Given 12 crystals of space group Cc, we look for one whose formation energy equals -0.4142 eV/atom within 0.0800 eV/atom, calculating candidates one by one with r2SCAN in VASP 6.6.1.

From earlier calculations, the candidates have the following volume per atom:

```
candidate    volume per atom (Å³)
Pd3PtSi3Ge                   15.2
Na4CuO3                      14.1
InAuSn3                      25.2
AlGaTeSeS                    27.4
TiRuO3                       10.3
TiSiO4                       20.5
MgCd2TeS2                    27.4
GaCuHg2Se3S                  24.5
TiSiN2O                      14.1
WSnO5                        12.0
In2CdSnAs3P                  27.7
Ga3AsP2                      21.0
```

For crystals of space group Cc, earlier results indicate that the formation energy is mostly higher where the volume per atom is larger. The choice of candidates follows this trend.

The first candidate is TiSiN2O. Its formation energy comes out as -1.9310 eV/atom. This is too low, so a crystal with a larger volume per atom is tried next: GaCuHg2Se3S, whose volume per atom is 24.5 Å³. It gives -0.4055 eV/atom. This is the required crystal. The search took two runs.